At which biaxial strain in the (111) plane does the strain normal to the plane of LiF (rock salt) reach -0.42 %, within 0.09 %? We answer this with WC calculations in GPAW. The calculations can be set up for the following settings and no others: -2, -1, +1 and +2 %.

Starting at -2 % gives 0.93 %.

The value so far is too high. Since a crystal that is stretched in a plane usually gets thinner across it, the next run uses -1 %. It gives 0.48 %.

Fitting a straight line to the last two results puts the target near +1.0 %. The run at +1 %, the nearest setting, gives -0.46 %.

This falls within the tolerance. The search is complete after three runs.

The table below lists all runs described above, in the order in which they were made.

```json
[
  {"strain (%)": -2, "normal strain (%)": 0.93},
  {"strain (%)": -1, "normal strain (%)": 0.48},
  {"strain (%)": 1, "normal strain (%)": -0.46}
]
```